### Target band gap for Ga8Se7S (P3m1): search over biaxial strain in the (0001) plane

For Ga8Se7S (P3m1), the biaxial strain in the (0001) plane is varied until the band gap comes to 0.932 eV within 0.020 eV. Runs use GPAW 26.7.0 with PBE+D3(BJ). Only the settings -1, -0.5, 0, +0.5 and +1 % are available for runs.

Starting at 0 %, the result is 0.829 eV.

The value is too low. With only one run the direction is unknown, so the next run probes +0.5 % and gives 0.718 eV.

Drawing a straight line through the last two runs puts the target at about −0.46 %. The run at −0.5 %, nearest to it, gives 0.945 eV.

This is within the tolerance, so the search ends.